Tuning the density of Zr2SiGe (Pmn2_1) by biaxial strain in the (001) plane

For Zr2SiGe (Pmn2_1), the biaxial strain in the (001) plane that gives a density of 7.08 g/cm³, within 0.02 g/cm³, is sought with LDA calculations in CP2K. Runs can be made at -3, -2, -1 and 0 % and at no other settings.

The first run, at 0 %, gives 6.76 g/cm³. The current value is too low. As stretching a crystal usually lowers its density, the search steps to −2 % and obtains 6.96 g/cm³. The last two runs, joined by a straight line, point to about −3.2 %. −3 % is the closest available and gives 7.07 g/cm³. That is close enough to 7.08 g/cm³, within tolerance, so no further run is made.